Task: among 10 crystals of four elements, locate one whose density of states at the Fermi level lies within 0.007 states/eV per atom of 0.198 states/eV per atom. Each candidate gets its own LDA calculation in VASP. Earlier calculations give the mean nearest-neighbour distance for each candidate, listed in the table below.

| candidate | structure | mean nearest-neighbour distance (Å) |
|---|---|---|
| Ca2TiNbSe6 | P-3m1 | 2.6509 |
| La2MnAlO6 | P4/mmm | 2.0283 |
| TiNbPb2Se6 | P-3m1 | 2.6505 |
| La2AlRuO6 | P4/mmm | 2.0295 |
| CoNiCuPt | Pmmm | 2.5295 |
| Sr2TiNbSe6 | P-3m1 | 2.7156 |
| AlGa2AsP4 | P-4m2 | 2.3649 |
| La2AlFeO6 | P4/mmm | 2.0183 |
| Ti2Fe4SnC | P4/mmm | 2.3973 |
| AlGa2Sb4As | P-4m2 | 2.6539 |

The choice follows a trend from earlier results: in crystals of four elements, the mean nearest-neighbour distance and density of states at the Fermi level mostly move in opposite directions, so a larger mean nearest-neighbour distance points to a lower density of states at the Fermi level.

The calculation for La2MnAlO6, our first pick, gives 0.313 states/eV per atom.

Above target, so a larger mean nearest-neighbour distance is next: La2AlRuO6 (2.0295 Å) gives 0.368 states/eV per atom.

The result for La2AlRuO6 moves away from the target, against the rule of thumb. So the mean nearest-neighbour distance is not all that counts, and we continue. Since the value is too high, we try AlGa2AsP4, which has a larger mean nearest-neighbour distance (2.3649 Å). Result: 0.194 states/eV per atom.

The result meets the target of 0.198 states/eV per atom, so this crystal is the answer.